Tuning the mean nearest-neighbour distance of ZrH2 (I4/mmm) through the pressure

The question is at what pressure the mean nearest-neighbour distance of ZrH2 (I4/mmm) equals 2.00 Å, give or take 0.01 Å. Each run is a PET-OMAD-S calculation in UPET. The available settings are 0, 5, 10 and 15 GPa, and no others.

The first run, at 0 GPa, gives 2.06 Å. So far the result is too high. We know that pressure usually brings the atoms closer together. That points to 5 GPa, which gives 2.04 Å. Drawing a straight line through the last two results gives roughly 15.0 GPa. The nearest setting we can use is 15 GPa, and it gives 2.00 Å. This meets the target, and we stop.